Which of 11 crystals that contain niobium has a Young's modulus of 382 GPa, give or take 10 GPa? To answer this, we calculate the Young's modulus of one candidate after another, using PET-OMAD-S in UPET. Before starting, we gather the volume per atom of each candidate from earlier calculations in the following table.

```
candidate   structure  volume per atom (Å³)
Nb8CN5           C222                11.793
NbV5C3           P31m                11.132
Sc3NbN4         Pm-3m                10.766
Ta5Nb3C8          R3m                10.977
Zr2TiNbSi4         Pm                16.050
TiNb        CsCl type                16.759
ZrHfNbN3         P3m1                11.217
Hf2TaNbSi4       Pmmm                16.313
TiNbMo2         F-43m                15.768
NbSbAs2I2        Imm2                30.010
TaNb           P4/nmm                17.602
```

We can guide the search with a trend seen in earlier results for crystals that contain niobium: where the volume per atom is larger, the Young's modulus is mostly lower.

The calculation for NbSbAs2I2, our first candidate, yields 28 GPa.

Since we are below the target, the next candidate should have a smaller volume per atom. We choose Hf2TaNbSi4, whose volume per atom is 16.313 Å³, and get 141 GPa.

Because the value is below the target, we look for a smaller volume per atom and take Sc3NbN4 (10.766 Å³). Its result is 420 GPa.

A straight line through the last two results puts the target at a volume per atom of about 11.522 Å³. Nearest remaining: Nb8CN5 (11.793 Å³), which gives 350 GPa.

Too low. A crystal with a smaller volume per atom should bring us closer, so we try Ta5Nb3C8 with 10.977 Å³, which gives 377 GPa.

This crystal is therefore the one we were looking for, and the search ends here.